Mg2PbI6 (R3m): vary share of I replaced by Br until the mean nearest-neighbour distance is 3.03 Å (tolerance 0.01 Å). Calculated with PBE+D3(BJ) using VASP 6.6.1. Runs are available only at 0, 8.3, 50, 83.3 and 100 %.

Start at 83.3 %. Result: 2.82 Å. Too low. One run does not show the direction, so a second run at 50 %: 2.88 Å. Continue further, to 8.3 %: 2.99 Å. Right direction, not far enough. Next at 0 %: 3.03 Å. This is within the tolerance around the target of 3.03 Å, so the search ends here after four runs.